A crystal with the target effective hole mass among crystals of four elements

Which of these 8 crystals of four elements has an effective hole mass of 0.717 mₑ, within 0.040 mₑ? I answered this with r2SCAN+D3(BJ)-ATM calculations in the unnamed plane-wave code, one candidate after another. Before these calculations I relaxed the structures with r2SCAN.

From earlier calculations I already have the minimum direct gap for every candidate, listed below.

```
candidate   structure  minimum direct gap (eV)
ZrHf2GeO8         R3m                     2.81
Al2Ga2As3P      P-4m2                     1.61
ZrHf2SnO8         R3m                     3.61
Sc2AlInO6          R3                     4.59
BaCdSO           Cmcm                     2.21
Mg2TiGeO6        C2/m                     2.85
Sc2TaNbO8         I-4                     4.19
TaNbV2O10          Pm                     2.22
```

The choice is guided by earlier results for crystals of four elements, where a larger minimum direct gap has mostly come with a larger effective hole mass.

1. My first calculation is for TaNbV2O10. The result is 2.394 mₑ.
2. Too high, so I move to a smaller minimum direct gap and pick Al2Ga2As3P (1.61 eV). The result is 0.236 mₑ.
3. To bring the value up I go to a larger minimum direct gap: BaCdSO at 2.21 eV gives 0.722 mₑ.

This is the crystal I was looking for.